Calculations with PBE in VASP 6.6.1 were run on one candidate at a time to find which of 10 crystals of three elements had a mean nearest-neighbour distance of 2.6262 Å, within 0.0300 Å. Each candidate is listed below with its mean atomic mass, which was known before the search.

| candidate | structure | mean atomic mass (u) |
|---|---|---|
| MnCuSe2 | R-3m | 69.11 |
| LaOF | half-Heusler | 57.97 |
| MnFe2O4 | spinel | 32.95 |
| Y2PN | P4/mmm | 55.70 |
| VSi5C6 | P-4m2 | 21.95 |
| SiGe5C2 | R3m | 51.91 |
| Na5In3O4 | Pmm2 | 43.62 |
| Li4MoO4 | I4/m | 20.86 |
| SrSnO3 | P3m1 | 50.87 |
| NbAl2Ni | I4/mmm | 51.39 |

In earlier results for crystals of three elements, a larger mean nearest-neighbour distance was mostly found where the mean atomic mass was higher. This trend guided the search.

Na5In3O4 was calculated first and gave 2.2697 Å. Since the last result fell short of the target, LaOF was tried next, as its mean atomic mass of 57.97 u was higher. It gave 2.4960 Å. The last two results, joined by a straight line, suggested a mean atomic mass of about 66.23 u. The next run was therefore for MnCuSe2, at 69.11 u, and gave 2.6246 Å. This crystal met the tolerance, and the search ended with it. In total, three runs were made.